## Selecting among crystals of space group R3m by electronic permittivity

Among 12 crystals of space group R3m, the one with an electronic permittivity of 6.60, within 0.20, was sought by calculating one candidate after another with r2SCAN in the unnamed code.

For each candidate, the band gap is already known from previous calculations and is shown below.

| candidate | band gap (eV) |
|---|---|
| Al3In2AsP4 | 1.700 |
| TaCu3Se3S | 1.817 |
| ZnTe | 1.812 |
| YAuSO | 1.819 |
| RbKNb2O6 | 2.897 |
| SnPbO3 | 1.965 |
| YSc3AlN5 | 0.479 |
| Tl3AsS3 | 1.342 |
| PbTiO3 | 2.612 |
| AuCSN | 1.374 |
| K2BrClO6 | 4.842 |
| LiCSN | 4.770 |

The choice of candidates was guided by a trend seen earlier for crystals of space group R3m: where the band gap is larger, the electronic permittivity is mostly lower.

For K2BrClO6, the first candidate, the calculated electronic permittivity is 2.53.

To raise the value, the search moves to a smaller band gap and takes PbTiO3 (2.612 eV), which gives 6.63.

This crystal meets the target within the tolerance and ends the search.